## A crystal with the wanted effective electron mass among crystals that contain chlorine

Among 12 crystals that contain chlorine, I look for one with an effective electron mass of 0.37 mₑ, within 0.01 mₑ, calculating one candidate at a time with LAK in VASP 6.6.1.

The band gap of each candidate is known from earlier calculations and appears in the table below.

| candidate | band gap (eV) |
|---|---|
| K2GeSnCl6 (Pm) | 3.41 |
| KHCl2 (I4/mcm) | 6.34 |
| SnPbBiSbCl2O4 (Cm) | 2.31 |
| CsCdBr2Cl (P4/mmm) | 1.99 |
| Cs2AgAsCl6 (Fm-3m) | 1.75 |
| Li2HClO (Pnma) | 5.57 |
| SnPbSb2Cl2O4 (Amm2) | 2.51 |
| Rb2ClF (P4/mmm) | 5.27 |
| K4ICl3 (Pm-3m) | 5.05 |
| CsCdBrCl2 (P4/mmm) | 2.34 |
| K2SnCl6 (Fm-3m) | 3.15 |
| KCaCl3 (cubic perovskite) | 5.38 |

I let earlier results for crystals that contain chlorine guide the choice. In those, the effective electron mass is mostly larger where the band gap is larger. I start with K2GeSnCl6, which gives 2.17 mₑ. Too high, so I move to a smaller band gap. Cs2AgAsCl6 has 1.75 eV and comes out at 0.37 mₑ. This lies within the tolerance, so the search ends with this crystal after two runs.